We wish to determine the share of As replaced by P for which Al2SbAs (R3m) has a density of 3.554 g/cm³, allowing a tolerance of 0.020 g/cm³. Each trial is a calculation with PET-OMat-S, carried out in UPET. Runs may be carried out at 0, 33.3, 66.7 and 100 %, and at no other settings.

The calculation at 100 %, our starting point, gives 3.396 g/cm³.
The first run was placed at one end of the range of settings, and its result came out too low. Only settings on one side are left to try, so the search moves to 66.7 %, which gives 3.567 g/cm³.
The result therefore meets the target within the tolerance. In total, two runs were needed.